Calculations with SevenNet-0 in SevenNet determine which pressure brings the volume per atom of ZrTiGe2O6 (P4/mmm) to 12.52 Å³, within 0.03 Å³. Only the settings 0, 2, 4, 6 and 8 GPa are accessible to the calculations.

At 0 GPa, the first calculation yields 13.06 Å³. So far the result is too high. It is known that pressure lowers the volume per atom. The next setting is therefore 2 GPa, and it yields 12.92 Å³.

By a linear estimate through the last two points, the target lies at about 7.7 GPa. The next run uses 8 GPa and yields 12.53 Å³. That lies within the tolerance, so no further run is needed. Total: three runs.

The table below lists all runs described above in the order in which they were carried out.

```
pressure (GPa),volume per atom (Å³)
0,13.06
2,12.92
8,12.53
```